Among 10 films with (11-20) faces, one with an ionisation energy of 5.181 eV, within 0.050 eV, is sought. Candidates are calculated one at a time with r2SCAN in VASP.

Earlier calculations give the following values of band gap for the candidates:

```
candidate           crystal structure             film  band gap (eV)
Al2GaIn2As5(11-20)                R3m            4.1 Å            2.0
Al3GaInP5(11-20)                  R3m            5.9 Å            0.8
CdTe(11-20)                  wurtzite            6.9 Å            2.2
Sn3TeSeS(11-20)                  P3m1            8.5 Å            1.0
NaNbO3(11-20)                     R3c            8.2 Å            3.3
MgZnTe2(11-20)                   P3m1            8.8 Å            2.8
ZnHgTeSe(11-20)                  P3m1            8.5 Å            1.5
SiSn(11-20)                  wurtzite  8.5 Å, H-capped            1.8
SrZn2N2(11-20)                  P-3m1            3.6 Å            0.7
Si5Sn(11-20)                     P3m1  8.0 Å, H-capped            1.4
```

Earlier results for films with (11-20) faces show that a larger band gap mostly goes with a higher ionisation energy. This guides the choice among the candidates.

First candidate: CdTe(11-20), giving 5.721 eV. Since the value is too high, the search moves to a smaller band gap: SiSn(11-20) (1.8 eV), giving 4.910 eV. A straight line through the last two results puts the target at a band gap of about 1.9 eV. Of those left, Al2GaIn2As5(11-20) comes nearest (2.0 eV) and gives 5.619 eV. Band gap of the wanted crystal, as inferred from the results and the search rule: between 1.8 eV and 2.0 eV. No untried candidate lies in this range, so the search stops here. The closest value, 4.910 eV, belongs to SiSn(11-20).